**Screening crystals that contain antimony for a target density of states near the Fermi level**

Our question: which of 14 crystals that contain antimony has a density of states near the Fermi level of 0.35 states/eV per atom, within 0.03 states/eV per atom? We calculate the density of states near the Fermi level for one candidate at a time, with PBEsol+D3(BJ) in GPAW. The structures used here were not relaxed with the same method. They had been relaxed with PBE first.

To guide the choice, we use the mean atomic mass. It is known for all candidates, as listed below.

| candidate | mean atomic mass (u) |
|---|---|
| GaInSbAs (P3m1) | 95.3 |
| Ga2TlSb3 (I-4m2) | 118.2 |
| NaSb (NiAs type) | 72.4 |
| AlInSbAs (R3m) | 84.6 |
| NaSb (P6_3/mmc) | 72.4 |
| BaCuSbF (P4/nmm) | 85.4 |
| Ga2InSb2As (P3m1) | 95.5 |
| InSbTe2O2 (Cmmm) | 87.3 |
| GaSb (P4/mmm) | 95.7 |
| Ga2SbAs3 (Imm2) | 81.0 |
| NaSb (zinc blende) | 72.4 |
| Na4Hg2SbAs (Amm2) | 86.2 |
| Cu2BiSb (P-6m2) | 114.5 |
| MgCuSbBr (P4/mmm) | 72.4 |

Here a rule from crystals that contain antimony helps. As the mean atomic mass goes up, the density of states near the Fermi level mostly goes down in these crystals. We choose accordingly.

Candidate one is Ga2InSb2As, with a result of 0.08 states/eV per atom. With the result below the target, the search moved to InSbTe2O2, whose mean atomic mass is lower at 87.3 u, and obtained 0.31 states/eV per atom. Fit a straight line to the last two points. The target falls at a mean atomic mass of roughly 85.9 u. We pick Na4Hg2SbAs (86.2 u), the nearest one left. We get 0.33 states/eV per atom. Na4Hg2SbAs gives 0.33 states/eV per atom. That meets the target of 0.35 states/eV per atom. It took three runs.